Matching a required effective hole mass within a set of crystals that contain beryllium

Among 12 crystals that contain beryllium, one with an effective hole mass of 0.182 mₑ (within 0.010 mₑ) is sought. Candidates are calculated one after the other with r2SCAN in VASP 6.6.1.

Earlier calculations provide band gap for all candidates, as summarised below.

```
candidate      structure  band gap (eV)
Be4TeSe3           P-43m          2.492
Be3P2               Ia-3          1.228
Zn3Be2TeS4           R3m          1.893
Be2SiSnSbAs3          P1          0.559
Zn3BeS4             P3m1          3.218
Zn3Be2HgS6          P3m1          1.347
Mg2BeCd2HgSe6         Pm          1.542
BeHgS2               R3m          1.204
Zn2BeHg3Se6           Cm          0.370
MgBeCd2Te4          P3m1          1.736
ZnBeGeSnP4          Aem2          0.735
Zn2BeSeS2          I-4m2          2.967
```

Earlier results for crystals that contain beryllium indicate that those with a larger band gap mostly have a larger effective hole mass, and the choice was guided by this.

1. The search begins with BeHgS2. Its effective hole mass comes out as 0.408 mₑ.
2. As the result is above the target, Zn2BeHg3Se6 was chosen next for its smaller band gap (0.370 eV). This gives 0.136 mₑ.
3. Taking the last two results as a straight line, the target corresponds to a band gap of roughly 0.511 eV. Be2SiSnSbAs3 (0.559 eV) is the nearest remaining candidate, and 0.176 mₑ is obtained for it.

The search therefore stops here, since this is the crystal that was sought.